Calculations with PBE in VASP 6.6.1 are used to find at which thickness of a film with (001) faces the net spin moment per atom of Fe2Ni (I4/mmm) equals 1.94 μB, within 0.01 μB. Calculations are available only at 5.6, 11.1, 16.7 and 22.2 Å.

Starting at 11.1 Å, the result is 1.99 μB. Too high so far. A second run at 5.6 Å is needed to see which way to go, and it gives 2.10 μB. Since the value moved away from the target, a run on the other side is made at 16.7 Å. It yields 1.97 μB. Going further in the same direction, the next run is at 22.2 Å, which gives 1.94 μB. That is close enough to the target of 1.94 μB, and the search stops here.